## A search over strain along [0001] under uniaxial stress for a chosen density of Co2NiSi6 (P-3m1)

Calculations with MACE-MPA-0 in MACE 0.3.16 were used to determine at which strain along [0001] under uniaxial stress the density of Co2NiSi6 (P-3m1) came to 4.906 g/cm³, within 0.006 g/cm³. The calculations were restricted to the settings -2.4, -1.2, 0, +1.2 and +2.4 %, and no other values were accessible.

The search began at 0 %, which gave 4.868 g/cm³. Because stretching a crystal usually lowers its density, and the value obtained so far was too low, the appropriate next setting was -1.2 %. It gave 4.894 g/cm³.

Since the last step had not gone far enough, the search continued in the same direction to -2.4 %, which gave 4.922 g/cm³. Although the target of 4.906 g/cm³ fell between the results for the neighbouring settings -2.4 % and -1.2 %, both missed it by more than the tolerance. The best of them was -1.2 %, which gave 4.894 g/cm³. A linear estimate put the target at about -1.7 %.